## Finding the biaxial strain in its plane at which WMo3Se7S (single layer) reaches a target band gap

To find the biaxial strain in its plane that brings the band gap of WMo3Se7S (single layer) to 1.77 eV (tolerance 0.02 eV), we ran a series of HSE06@PBE calculations in GPAW. Structural relaxation had been carried out beforehand with r2SCAN. Only the settings -2, -1, 0, +1 and +2 % are accessible in the present set of runs.

A first calculation at 0 % results in 2.00 eV. The value exceeds the target, and with a single run the direction is unknown. At -1 %, a second calculation gives 2.07 eV. The last step went the wrong way, so the next run was made on the other side, at +1 %. It gives 1.90 eV. Linear estimation from the last two results places the target near +2.5 %, so we ran +2 %, which yields 1.77 eV. The result agrees with the target of 1.77 eV within the tolerance, so the search stopped here.